The question is which of 9 films that contain magnesium reaches an ionisation energy of 5.98 eV, within 0.06 eV. We answer it by calculating one candidate after the other with PBE+D3 in CP2K. The crystal structures used here had been relaxed beforehand with PBE.

Earlier calculations give the following values of band gap for the candidates.

| candidate | crystal structure | film | band gap (eV) |
|---|---|---|---|
| MgZn3O4(11-20) | P3m1 | 6.6 Å | 1.77 |
| MgSnO2(100) | P4/nmm | 9.3 Å | 1.07 |
| MgZnO2(100) | Pmn2_1 | 6.6 Å | 2.15 |
| MgTe(10-10) | wurtzite | 12.0 Å | 2.33 |
| LiMgH3(11-20) | R3c | 5.0 Å | 3.13 |
| Mg2PBr(11-20) | R3m | 12.7 Å | 0.90 |
| Mg3Zn2O5(100) | C2/m | 8.7 Å | 0.00 |
| MgCdSe2(11-20) | P3m1 | 8.6 Å | 2.10 |
| Mg5CdO6(100) | C2/m | 9.2 Å | 0.95 |

Among films that contain magnesium, a larger band gap has mostly gone together with a higher ionisation energy in earlier results, and this guides our choice. We begin with MgZnO2(100), for which the calculation gives 5.87 eV. The value lies below the target. Moving to a larger band gap, we calculate MgTe(10-10), whose band gap is 2.33 eV, and get 5.99 eV. This value is within the tolerance, so this crystal is the one we wanted.